Among 10 crystals that contain cadmium, I search for an elastic constant C11 of 79 GPa within 5 GPa, using MACE-MPA-0 in MACE 0.3.16 for one candidate after another. I list below the volume per atom of each candidate, as known from earlier calculations.

| candidate | structure | volume per atom (Å³) |
|---|---|---|
| Sc2CdO4 | spinel | 13.3 |
| SrCd2As2 | P-3m1 | 26.5 |
| MgGa4CdO8 | R3m | 11.3 |
| Cd8TeSe3S4 | P3m1 | 29.0 |
| CdGeN2 | R-3m | 16.7 |
| Mg2CdSnS4 | P4/mmm | 20.8 |
| In2CdGeO6 | P-6m2 | 13.8 |
| ZnBeCdS3 | P3m1 | 20.1 |
| ZnCdRh4O8 | F-43m | 12.1 |
| MgZnCd2S4 | P3m1 | 23.9 |

I chose candidates with this in mind: among crystals that contain cadmium, earlier results show that the elastic constant C11 is mostly lower where the volume per atom is larger.

In2CdGeO6 comes first, and its elastic constant C11 is 188 GPa. Too high, so next comes MgZnCd2S4 with a larger volume per atom of 23.9 Å³, giving 79 GPa. With this result, the search is complete. This is the crystal I was after.